The biaxial strain in the (001) plane at which the strain normal to the plane of Ge (diamond) reaches -0.537 %, within 0.090 %, is sought by calculations with PET-OMAD-S in UPET. Calculations are available for -1, -0.5, +0.5 and +1 % only.

At -1 %, the first run yields 0.838 %. The result is too high, and a crystal that is stretched in a plane usually gets thinner across it. The next setting is therefore +0.5 %, for which -0.478 % is obtained. The target of -0.537 % is met at +0.5 %, with -0.478 %, after two runs.